Of 12 crystals that contain tin, the aim was to identify one with an effective electron mass of 0.10 mₑ, to within 0.01 mₑ. The effective electron mass was obtained with PBE in GPAW 26.7.0, candidate by candidate.

For each candidate, the band gap from earlier calculations is collected in the table below.

```
candidate       structure  band gap (eV)
NaSn2BiO6            P4mm            1.4
RbKSn2I6           P4/mmm            0.4
RbSnIBr2           P4/mmm            0.3
ZnCdSn2O6              Cm            1.1
SnSiO4             I4_1md            2.2
TiPt2SnS8            C2/m            0.4
SrMg2SnH8           P-3m1            1.1
CsRb2Sn3I9          P-3m1            0.4
GeSnO4               Pmmm            0.4
SnSiO4              F-43m            2.8
Mg2Zn2Ge3SnO12         R3            2.4
SnS2O6               Pa-3            2.0
```

In selecting candidates, I relied on the trend found earlier for crystals that contain tin: those with a larger band gap mostly showed a larger effective electron mass.

The first candidate was NaSn2BiO6, whose effective electron mass came out as 0.33 mₑ. To bring the value down, the search moved to a smaller band gap: RbSnIBr2, with 0.3 eV, gave 0.08 mₑ. This was too low, so a crystal with a larger band gap was tried next: RbKSn2I6, with a band gap of 0.4 eV. It gave 0.09 mₑ. This was the crystal that had been sought, and the search ended there.